## Finding the biaxial strain in the (0001) plane that gives GaInS2 (R3m) a chosen effective hole mass

At which biaxial strain in the (0001) plane does the effective hole mass of GaInS2 (R3m) reach 0.312 mₑ, within 0.007 mₑ? Calculations with LDA in SIESTA answer this. Results can be obtained at -2, -1, 0, +1 and +2 % only.

The search starts at 0 %. The result is 0.252 mₑ. The result is too low, and one run cannot show the direction. So the next run is at +2 %, which gives 0.179 mₑ. By a straight line through the last two results, the target lies at about -1.6 %. The nearest setting available is -2 %. There the result is 0.316 mₑ. The run at -2 % gives 0.316 mₑ, which meets the target. The search took three runs.

The runs, in the order in which they were made, are as follows.

| strain (%) | hole mass (mₑ) |
|---|---|
| 0 | 0.252 |
| 2 | 0.179 |
| -2 | 0.316 |